**Selection among crystals of four elements of a crystal with a prescribed minimum direct gap**

Among 13 crystals of four elements, a crystal is sought whose minimum direct gap is 0.526 eV, to within 0.100 eV. For this purpose the minimum direct gap is calculated candidate by candidate with LDA using SIESTA.

Earlier calculations provide the formation energy for every candidate. These values are collected in the following table.

| candidate | structure | formation energy (eV/atom) |
|---|---|---|
| ZrHfPb2O6 | P4/mmm | -2.962 |
| Li2MgNb2O7 | I4/mmm | -2.811 |
| Al2GaInO6 | P-3m1 | -2.725 |
| SrCaPI | Pmm2 | -1.283 |
| Ti4PdPt3Si4 | P-43m | -0.919 |
| Y2GaInN4 | P2/m | -1.309 |
| Al3In2As3P2 | R3m | -0.380 |
| Li2GaBiO4 | P-3m1 | -1.748 |
| ZnSnAsP | I2_12_12_1 | -0.103 |
| ScAlIn2O6 | R3 | -2.875 |
| Sc2InBiO6 | Cm | -2.811 |
| GePbAsP | R3m | 0.156 |
| Nb2SbAsO8 | P1 | -2.363 |

The choice is guided by a trend seen in earlier results for crystals of four elements: among them, a higher formation energy mostly goes with a smaller minimum direct gap. For the first candidate, Al3In2As3P2, the calculation gives 1.002 eV. To lower the result, a crystal with a higher formation energy is required, and GePbAsP, with 0.156 eV/atom, is selected. It gives 0.327 eV. If the last two results are joined by a straight line, the target corresponds to a formation energy of about -0.002 eV/atom. Among the remaining crystals, ZnSnAsP, at -0.103 eV/atom, lies nearest. It yields 0.349 eV. After three runs, the search was ended without a match. On the basis of the results obtained and the rule that guided the search, the wanted crystal would be expected to have a formation energy between -0.380 eV/atom and -0.103 eV/atom, but none of the untried candidates falls in that interval. The closest result was obtained for ZnSnAsP, with 0.349 eV.